A target degree of spin polarisation near the Fermi level among crystals of space group F-43m

Which of 9 crystals of space group F-43m has a degree of spin polarisation near the Fermi level of 36.3 %, within 2.0 %? To find out, we calculate the degree of spin polarisation near the Fermi level with r2SCAN in GPAW 26.7.0 for one candidate after another. Before these calculations, all structures had been relaxed with PBE. The table below gives the mean atomic mass of every candidate, which is known beforehand.

```
candidate  mean atomic mass (u)
CoCuRePb                  129.0
AlFeNiPt                   84.2
MnGaPtRu                  105.2
MnGaPtOs                  127.5
AlFeNiRu                   60.6
TiAlCoMo                   57.4
AlCoAgIr                   96.5
AlCoCuIr                   85.4
MnCoCuPb                   96.2
```

For crystals of space group F-43m, earlier results suggest that a higher mean atomic mass usually comes with a higher degree of spin polarisation near the Fermi level, and the search follows this.

The first candidate is AlCoCuIr, whose degree of spin polarisation near the Fermi level comes out at 52.9 %.

Since the result exceeds the target, the next choice is AlFeNiRu, whose mean atomic mass of 60.6 u is lower. It yields 37.7 %.

This is the crystal we were looking for, and the search ends here.